The aim is to find the strain along [001] under uniaxial stress that gives Sn4Se5S3 (Cm) a volume per atom of 24.96 Å³, to within 0.06 Å³. Runs with PBE+D3(BJ) in the unnamed code settle the question. Runs are available only at the following settings: 0, +1.5, +3 and +4.5 %.

The first run, at +3 %, gives 25.07 Å³.

So far the result is too high. It is known that stretching a crystal usually gives it more volume, which points the search toward +1.5 %. That run gives 24.76 Å³. Here the search runs out of settings. The result for +1.5 % and the result for +3 % sit on either side of 24.96 Å³, but neither is within the tolerance. Of the two, +3 % comes closest with 25.07 Å³. Joining the two results with a straight line reaches 24.96 Å³ near +2.5 %.